The task was to identify which of 14 crystals that contain vanadium has a mean nearest-neighbour distance of 2.467 Å within 0.020 Å. The mean nearest-neighbour distance was computed successively for individual candidates with PET-OMat-S in UPET. The candidates and their previously known mean atomic mass are as follows.

```
candidate  structure  mean atomic mass (u)
V3Ir           Pm-3n                 86.26
Nb2VN3        I4/mmm                 46.46
VAg3          P4/mmm                 93.64
VNi3Si3Ge         Pm                 47.99
TaVCN            R3m                 64.48
Zr4VN5          R-3m                 48.59
NbVSi2          Cmmm                 50.00
VGaCu2Se4        I-4                 70.46
VFe4            Fmmm                 54.86
Nb3VP4          Pmm2                 56.69
ZrVZn           Imma                 69.18
VB2             R-3m                 24.19
TaV2C3         P-62c                 53.14
Nb3VB4            Pm                 46.61
```

Earlier results establish a tendency within crystals that contain vanadium: those with a higher mean atomic mass mostly have a larger mean nearest-neighbour distance. The candidates were chosen with this in mind. The first candidate, Zr4VN5, gives a mean nearest-neighbour distance of 2.241 Å. The value lies below the target. The next candidate, TaVCN, has a higher mean atomic mass of 64.48 u and gives 2.117 Å. The result for TaVCN runs counter to the rule of thumb, and the mean atomic mass therefore cannot be the only consideration. With the value below the target, the search moved to V3Ir, a crystal with a higher mean atomic mass (86.26 u), which gives 2.463 Å. With the tolerance met, this crystal is identified as the one sought.